**Finding the biaxial strain in its plane that gives WSeS (single layer) a chosen mean nearest-neighbour distance**

The question was at which biaxial strain in its plane the mean nearest-neighbour distance of WSeS (single layer) reached 2.450 Å, within 0.001 Å. We answered it with GFN1-xTB calculations in tblite. Runs were possible only at -1, 0, +1 and +2 %.

A first run at +1 % came out at 2.463 Å. We had a value that was too high. The physics was clear: stretching a crystal usually moves its atoms apart. So 0 % came next. Its result was 2.456 Å. We drew a straight line through the last two results. It hit the target near -0.9 %. We ran the closest setting, -1 %, and got 2.450 Å. That fell within the tolerance. No further run was needed.

Here is the full record of runs, from first to last.

```
strain (%)	mean nearest-neighbour distance (Å)
1	2.463
0	2.456
-1	2.450
```